Calculations with PBE in VASP 6.6.1 are used, one candidate at a time, to find which of 9 crystals that contain tin has an effective electron mass of 0.104 mₑ to within 0.006 mₑ. All calculations start from structures relaxed earlier with PBEsol. The table below lists the minimum direct gap of each candidate, taken from earlier calculations.

| candidate | minimum direct gap (eV) |
|---|---|
| HfCd2SnO6 (P4/m) | 1.379 |
| ZrTiSn2O6 (R3m) | 2.249 |
| HfSnPb2O6 (P4/mmm) | 2.525 |
| Sn3N4 (P31c) | 0.366 |
| SiGeSnN4 (P2_1/m) | 1.824 |
| TiSnPb2O6 (I4mm) | 2.681 |
| ZnCdSn2O6 (R3) | 1.436 |
| HfSnPb2O6 (Pmm2) | 2.518 |
| ZrSnPb2O6 (P4/mmm) | 2.466 |

As earlier results for crystals that contain tin show, those with a larger minimum direct gap tend to have a larger effective electron mass, which serves as a guide in choosing candidates. The first candidate is SiGeSnN4, with an effective electron mass of 0.282 mₑ. With the value too high, ZnCdSn2O6 follows, having a smaller minimum direct gap of 1.436 eV. It gives 0.185 mₑ. From a straight line through the last two points, a minimum direct gap of about 1.112 eV should meet the target. The nearest candidate left is HfCd2SnO6, at 1.379 eV, giving 0.222 mₑ. Moving away from the target, the result for HfCd2SnO6 runs against the rule of thumb, and minimum direct gap evidently is not all that counts. The search goes on. Since the value is too high, a crystal with a smaller minimum direct gap is chosen next. This is Sn3N4, with 0.366 eV, and it gives 0.101 mₑ. The tolerance is satisfied, which identifies this crystal as the one the search was looking for.